## A search over strain along [010] under uniaxial stress for a target transverse strain of TaCoRhRu (Pmmm)

We want to find the strain along [010] under uniaxial stress at which the transverse strain of TaCoRhRu (Pmmm) reaches −0.714 %, within 0.100 %. To answer this, we run calculations with PET-OMat-S in UPET. Our runs are limited to the settings -3, -1.5, +1.5 and +3 %.

The search starts at +1.5 %, where the result is −0.492 %. The current value is too high, and a crystal that is stretched in one direction usually shrinks across it. The next setting is therefore +3 %. It returns −0.973 %. Settings +1.5 % and +3 % sit next to each other, and their results enclose −0.714 %. Neither one is close enough, so the search ends without a match. The nearest result comes from +1.5 % (−0.492 %). Interpolating linearly between them gives about +2.2 %.